Finding the share of Si replaced by Ge at which PdPtSi2 (P2_1/m) reaches a wanted distance to the site's neighbours

This search targets a distance to the site's neighbours of 2.6427 Å (within 0.0007 Å) for PdPtSi2 (P2_1/m), varying the share of Si replaced by Ge. All runs use PBEsol in VASP. Runs can be performed at 0, 6.25, 12.5 and 25 %, but not at any intermediate setting.

Starting at 25 %, we obtain 2.6461 Å. The first run used an end setting of the range and gave a value that is too high, so only settings on one side remain. We therefore continue with 6.25 %, which gives 2.6411 Å. Fitting a straight line to the last two runs gives about 12.3 %. Running at 12.5 %, the nearest setting, yields 2.6429 Å. This matches the target of 2.6427 Å within the tolerance, so the search ends.